Finding the biaxial strain in the (0001) plane that gives La2Zn3Ni4Ge3 (P6/mmm) a target density

Target: a density of 8.00 g/cm³ for La2Zn3Ni4Ge3 (P6/mmm), within 0.02 g/cm³. The biaxial strain in the (0001) plane is varied in PBEsol runs with VASP 6.6.1. The only available settings are -2.4, -1.2, 0, +1.2 and +2.4 %.

The first run, at +1.2 %, gives 7.90 g/cm³. The value so far is too low. Since stretching a crystal usually lowers its density, the next run uses -1.2 %, which gives 8.12 g/cm³. From the last two runs, a straight line points to about +0.1 %. Running at the nearest setting, 0 %, gives 8.00 g/cm³. That is close enough to the target of 8.00 g/cm³, and the search stops after three runs.